The goal is to find, among 8 crystals that contain aluminium, a crystal with a formation energy of −0.417 eV/atom. A deviation of 0.009 eV/atom is accepted. The formation energy of each candidate is computed separately with PET-OMat-S in UPET 0.3.1. The candidates and their mean nearest-neighbour distances, known from earlier calculations, are shown in the table below.

<table>
<tr><th>candidate</th><th>structure</th><th>mean nearest-neighbour distance (Å)</th></tr>
<tr><td>AlCo2Pt</td><td>Pmmm</td><td>2.50</td></tr>
<tr><td>Al2Ga3SbAs4</td><td>R3m</td><td>2.50</td></tr>
<tr><td>AlGaBiP</td><td>Pmm2</td><td>2.52</td></tr>
<tr><td>Al2Ga2PN3</td><td>P3m1</td><td>2.00</td></tr>
<tr><td>Al3GaIn4As4P4</td><td>P1</td><td>2.47</td></tr>
<tr><td>Al2Ga3Sb4As</td><td>Cm</td><td>2.62</td></tr>
<tr><td>Al3InAg4Te8</td><td>C2</td><td>2.71</td></tr>
<tr><td>Mn4Al4CoNi3Si4</td><td>P-43m</td><td>2.43</td></tr>
</table>

Within crystals that contain aluminium, the mean nearest-neighbour distances and formation energies from earlier results mostly rise together. A larger mean nearest-neighbour distance thus points to a higher formation energy. This guides which candidate is tried next.

First, Al2Ga3SbAs4 is calculated. The result is −0.325 eV/atom. This is too high. A crystal with a smaller mean nearest-neighbour distance is next: Mn4Al4CoNi3Si4, with 2.43 Å. It gives −0.420 eV/atom. This crystal fulfils the target of −0.417 eV/atom. The search is complete.